To determine at which strain along [100] under uniaxial stress the volume per atom of Ti2N2O (Cmc2_1) comes to 16.62 Å³ (within 0.01 Å³), we performed a series of PBE calculations with VASP. Runs can be carried out only at -4.5, -3, -1.5 and 0 %, with no intermediate settings.

A first calculation at 0 % gives a value of 16.69 Å³. With the current value too high, the choice of the next setting follows from the fact that stretching a crystal usually gives it more volume. Accordingly, -3 % is calculated next and yields 16.61 Å³. The value is within the tolerance, which ends the search.